**Matching a wanted minimum direct gap within crystals that contain selenium**

One candidate at a time, HSE12 calculations in VASP 6.6.1 give the minimum direct gap of 12 crystals that contain selenium, until one reaches 0.9 eV within 0.1 eV. The geometries come from an earlier relaxation with r2SCAN.

The mean atomic mass of each candidate is already known and listed below.

```
candidate,mean atomic mass (u)
Ag3PSe4 (Pmn2_1),84
HgSe (wurtzite),140
Li2MgSiSe3S (Cm),42
In4CdP4Se (R3m),77
MgAu2SiSe3S (Cm),89
RhPSe (P2_13),71
CuBSe2 (I-42d),58
Cu2ZnSnSe4 (I-42m),78
MgCu2SiSe3S (Cm),56
ZrHf3Se8 (P2/m),105
Al2CuAsSe2 (I-4m2),58
ZrZnCu2Se4 (I-42m),75
```

For crystals that contain selenium, previous calculations show a trend: as the mean atomic mass rises, the minimum direct gap mostly falls. A higher mean atomic mass therefore suggests a smaller minimum direct gap.

We begin with MgCu2SiSe3S. Its minimum direct gap comes out as 2.6 eV.

The result is above the target. We turn to ZrHf3Se8, whose mean atomic mass is higher at 105 u, and obtain 0.9 eV.

This crystal is therefore the one sought, and the search ends after two runs.